Suppose we need the lattice parameter a of ZnSe (zinc blende) to be 6.0704 Å, to within 0.0200 Å. At which share of Se replaced by Te does that happen? Calculations with PBE in ABINIT can tell us. Keep in mind that runs can only be done at the following settings: 0, 25, 50, 75 and 100 %.

As a first run, we take 100 %. This gives 6.1840 Å.

Because we started at an extreme setting and the result was too high, there is only one direction left to go. Next comes 75 %, which gives 6.0739 Å.

That is within the tolerance of the target, so the search is finished.